**Finding the strain along [11-20] under uniaxial stress that gives InSe (P-6m2) a chosen volume per atom**

Calculations with rev-vdW-DF2 in VASP are used to find at which strain along [11-20] under uniaxial stress the volume per atom of InSe (P-6m2) equals 30.146 Å³, within 0.020 Å³. Calculations are available only at 0, +1.2, +2.4 and +3.6 %.

A first run at +1.2 % yields 30.042 Å³. The value found up to this point is too low. Stretching a crystal usually gives it more volume, so the search moves to +3.6 %, where the result is 30.254 Å³. On a straight line through the last two runs, the target falls at roughly +2.4 %. The next run is therefore at +2.4 %, which gives 30.133 Å³. The target is reached within the tolerance, and the search finishes here.

The runs are listed here in the order in which they were made.

```
strain (%)  volume per atom (Å³)
1.2                       30.042
3.6                       30.254
2.4                       30.133
```